The aim is to find, among 11 indium vacancies, one with a defect formation energy of 4.15 eV (tolerance 0.20 eV). Each candidate is calculated in turn with PET-OMat-S+D3(BJ) in UPET 0.3.1. Each candidate already has a calculated outward shift of the neighbours from earlier work. These are the values:

| candidate | crystal structure | defect | mean outward shift of neighbours (Å) |
|---|---|---|---|
| InN | zinc blende | In vacancy, cell of 31 atoms | 0.22 |
| Sc2AlIn2N5 | R3m | In vacancy (site 2 of 2), cell of 39 atoms | 0.09 |
| YSc2InN4 | I-4m2 | In vacancy, cell of 31 atoms | 0.10 |
| GaInN2 | P3m1 | In vacancy, −1% biaxial strain in the (0001) plane, cell of 35 atoms | 0.04 |
| AlGaInP3 | C2 | In vacancy (site 2 of 2), cell of 35 atoms | 0.18 |
| GaIn5P6 | P3m1 | In vacancy (site 3 of 5), cell of 35 atoms | -0.27 |
| Al3In2Sb5 | R3m | In vacancy (site 1 of 2), cell of 29 atoms | -0.52 |
| Ga3InSe4 | P3m1 | In vacancy, −1% biaxial strain in the (0001) plane, cell of 31 atoms | 0.09 |
| AlIn3Sb2P2 | R3m | In vacancy (next to 1 P and 3 Sb), cell of 31 atoms | -0.52 |
| Al3InP4 | P3m1 | In vacancy, cell of 31 atoms | -0.38 |
| Sc2AlInN4 | P2/m | In vacancy, cell of 31 atoms | 0.04 |

In indium vacancies, the outward shift of the neighbours and defect formation energy have mostly moved together in earlier results: a larger outward shift of the neighbours, a higher defect formation energy. That is used to pick the next candidate.

The calculated defect formation energy of the In vacancy in Al3InP4, the first candidate, is 3.80 eV.

That is below target. Next is the In vacancy in GaIn5P6, with a larger outward shift of the neighbours of -0.27 Å. Result: 4.07 eV.

That is close enough to 4.15 eV to be within the tolerance, so this crystal is the one sought.